Crystals of space group P-4m2 that contain nitrogen: looking for a chosen linear thermal expansion coefficient at 300 K

Among 9 crystals of space group P-4m2 that contain nitrogen I want to find one with a linear thermal expansion coefficient at 300 K of 3.39 ×10⁻⁶/K, within 0.08 ×10⁻⁶/K. The linear thermal expansion coefficient at 300 K is computed with PBEsol in Quantum ESPRESSO for one candidate after another.

For each candidate the formation energy is already available from earlier calculations. I list them here.

```
candidate  formation energy (eV/atom)
B2AsN                          0.0130
GaBN2                         -0.6634
GaAlN2                        -1.0380
Ga2PN                         -0.2729
InBN2                         -0.1209
TiAlN2                        -1.3140
Al2PN                         -0.7547
In2AsN                         0.0849
ScAlN2                        -1.5036
```

Within crystals of space group P-4m2 that contain nitrogen, earlier results point to a trend: the formation energy and the linear thermal expansion coefficient at 300 K mostly increase together. I choose the next candidate with this in mind. I start with In2AsN, whose linear thermal expansion coefficient at 300 K comes out at 4.83 ×10⁻⁶/K. The result is too high. The next candidate should have a lower formation energy, so I take Al2PN, with -0.7547 eV/atom, and obtain 3.75 ×10⁻⁶/K. From a linear estimate based on the last two results, the target should lie near a formation energy of -1.0346 eV/atom. The closest remaining candidate is GaAlN2 (-1.0380 eV/atom). It gives 3.37 ×10⁻⁶/K. With 3.37 ×10⁻⁶/K, GaAlN2 meets the target. I needed three runs to get there.